## Selecting from crystals of three elements by effective electron mass

Target: effective electron mass of 0.320 mₑ ± 0.010 mₑ among 8 crystals of three elements. Candidates are calculated one by one with PW91 in FLEUR. All geometries come from a prior relaxation with LDA.

Known minimum direct gaps of the candidates, from earlier calculations:

```
candidate,structure,minimum direct gap (eV)
Al3AsP2,P3m1,2.49
NaAlO2,R-3m,5.41
AlAgO2,R-3m,2.25
LiAlO2,R-3m,7.00
TiPbO4,Cmmm,0.93
KMgSb,P4/nmm,1.38
LiGaO2,P4/mmm,1.65
La2I3Br3,Amm2,1.85
```

In earlier results for crystals of three elements, minimum direct gap and effective electron mass mostly rise together: a larger minimum direct gap goes with a larger effective electron mass. The next candidate is chosen on that basis.

LiGaO2 is calculated first and gives 0.206 mₑ. Below target. Next is Al3AsP2, with a larger minimum direct gap of 2.49 eV: 0.323 mₑ. This crystal is the one that was looked for, and the search ends.